For ZnSnO2 (P4mm), we look for the pressure at which the minimum direct gap equals 1.65 eV within 0.03 eV. Each run uses rev-vdW-DF2 in VASP. The calculations cover only the settings 0, 2, 4 and 6 GPa.

At 4 GPa, the starting point, the calculation yields 1.47 eV. This value is too low, and one run does not tell us which way to go, so we add a second run at 6 GPa. It gives 1.33 eV. From a linear estimate through the last two points, the target lies at about 1.4 GPa. At 2 GPa, the closest available setting, the calculation gives 1.65 eV. Here the result reaches the target of 1.65 eV within the tolerance, and the search ends.